Matching a wanted band gap among crystals that contain antimony

The task: find among 12 crystals that contain antimony one whose band gap is 1.0 eV, within 0.1 eV. I worked through the candidates one at a time with r2SCANh in VASP. All structures were first relaxed with HSE06, and the calculations start from those. Here is the mean atomic mass of each candidate, known in advance:

```json
[
  {"candidate": "CuSbS2 (Pnma)", "mean atomic mass (u)": 62.36},
  {"candidate": "AgSbS2 (Pnma)", "mean atomic mass (u)": 73.44},
  {"candidate": "AlGa2Cd3Sb3Te3 (Cm)", "mean atomic mass (u)": 104.31},
  {"candidate": "CuAg3Sb4S8 (Pm)", "mean atomic mass (u)": 70.67},
  {"candidate": "GaCdSbTe (R3m)", "mean atomic mass (u)": 107.87},
  {"candidate": "Ga3Sb2As5 (Imm2)", "mean atomic mass (u)": 82.73},
  {"candidate": "AlCdSbTe (R3m)", "mean atomic mass (u)": 97.19},
  {"candidate": "Al2GaCd3Sb3Te3 (Cm)", "mean atomic mass (u)": 100.75},
  {"candidate": "MgSnSbP (I2_12_12_1)", "mean atomic mass (u)": 73.94},
  {"candidate": "SbNO (I2_12_12_1)", "mean atomic mass (u)": 50.59},
  {"candidate": "Cu3AgSb4S8 (Pm)", "mean atomic mass (u)": 65.13},
  {"candidate": "CuAgSb2S4 (Pmn2_1)", "mean atomic mass (u)": 67.90}
]
```

Earlier results for crystals that contain antimony show that those with a higher mean atomic mass mostly have a smaller band gap, and I used this to guide my choice.

The search opens with Al2GaCd3Sb3Te3, whose band gap turns out to be 1.5 eV.

Since the value is too high, I chose GaCdSbTe, with a mean atomic mass of 107.87 u, which is higher. The result is 0.7 eV.

Drawing a straight line through the last two results, I expect the target near a mean atomic mass of 105.20 u. The closest candidate left is AlGa2Cd3Sb3Te3, at 104.31 u, which gives 1.1 eV.

This is the crystal I was looking for, and the search ends after three runs.